### Setting the mean nearest-neighbour distance of Si8Ge3Sn (P3m1) through the strain along [0001] under uniaxial stress

This section finds the strain along [0001] under uniaxial stress that gives Si8Ge3Sn (P3m1) a mean nearest-neighbour distance of 2.4437 Å. The tolerance is 0.0010 Å. GFN1-xTB calculations in tblite are used. The choice of setting is limited to -2, -1, 0, +1 and +2 %.

We start at −2 %. The result is 2.4296 Å.
The current result is too low. It is known that stretching a crystal usually moves its atoms apart. This points to 0 %, which gives 2.4434 Å.
The target is met within the tolerance, and the search is complete.